### Tuning the volume per atom of SrLuAl4Ge4 (P2/m) by biaxial strain in the (001) plane

The aim is to find the biaxial strain in the (001) plane at which the volume per atom of SrLuAl4Ge4 (P2/m) reaches 22.524 Å³, within 0.040 Å³. This is determined from PBE calculations in GPAW. Only the following settings can be computed: 0, +0.8, +1.6 and +2.4 %.

The initial run is at 0 %. It gives 21.979 Å³. The value so far is too low. Since stretching a crystal usually gives it more volume, the next setting is +0.8 %, which gives 22.206 Å³.

Fitting a straight line to the last two results puts the target near +1.92 %. The run is made at +1.6 %, the nearest available setting, giving 22.435 Å³. The change was in the right direction but too small. A run further on, at +2.4 %, gives 22.656 Å³. The search ends without a setting inside the tolerance. Of the two neighbours +1.6 % and +2.4 %, which bracket 22.524 Å³, the closer result comes from +1.6 %, with 22.435 Å³. Interpolating linearly between them gives about +1.92 %.